## Searching crystals that contain arsenic for a given band gap

Which of these 9 crystals that contain arsenic has a band gap of 1.601 eV, within 0.060 eV? We find out by calculating band gap for one candidate after another with PBE in VASP 6.6.1. Let's start from what we have: the formation energy of every candidate, known from earlier calculations.

<table>
<tr><th>candidate</th><th>structure</th><th>formation energy (eV/atom)</th></tr>
<tr><td>Ga2In2As3P</td><td>R3m</td><td>−0.27</td></tr>
<tr><td>SrPd2As2</td><td>P4/nmm</td><td>−0.77</td></tr>
<tr><td>Al2Ga2Sb3As</td><td>Pm</td><td>−0.21</td></tr>
<tr><td>Ga4Sb4As3P5</td><td>Cm</td><td>0.02</td></tr>
<tr><td>Al3As2P</td><td>P3m1</td><td>−0.53</td></tr>
<tr><td>Al3AsP2</td><td>Imm2</td><td>−0.58</td></tr>
<tr><td>Ga4As3P</td><td>R3m</td><td>−0.36</td></tr>
<tr><td>In5Sb2As3</td><td>Imm2</td><td>−0.18</td></tr>
<tr><td>Li2BiAsO6</td><td>R3</td><td>−1.38</td></tr>
</table>

Here's a helpful pattern: among crystals that contain arsenic, the formation energy and the band gap tend to move in opposite directions. A higher formation energy mostly means a smaller band gap.

We begin with Ga4Sb4As3P5 and get a band gap of 0.000 eV. This is too low. A crystal with a lower formation energy is next. This is SrPd2As2, with a formation energy of −0.77 eV/atom. It gives 0.000 eV. Since the result is below the target, we pick Li2BiAsO6 with its lower formation energy of −1.38 eV/atom. That gives 1.583 eV. So the search stops here: this crystal is the one, found after three runs.